The target is a band gap of 2.539 eV for Ca3Ga2Cl2O5 (I4/mmm), with a tolerance of 0.007 eV. The setting varied is strain along [110] under uniaxial stress. Each run is a PBE+D3 calculation in CP2K 2026.2. Structures were relaxed beforehand with PBE+D3(BJ). The settings that can be computed are -2, -1, 0, +1 and +2 %.

The first calculation is done at +1 %. It gives 2.491 eV. The value is below the target. A second run at −1 % is needed to find the direction. It gives 2.566 eV. By a straight line through the last two results, the target lies at about −0.3 %. 0 % is the nearest setting that can be used. It gives 2.540 eV. This lies close enough to the target of 2.539 eV. The search stops after three runs.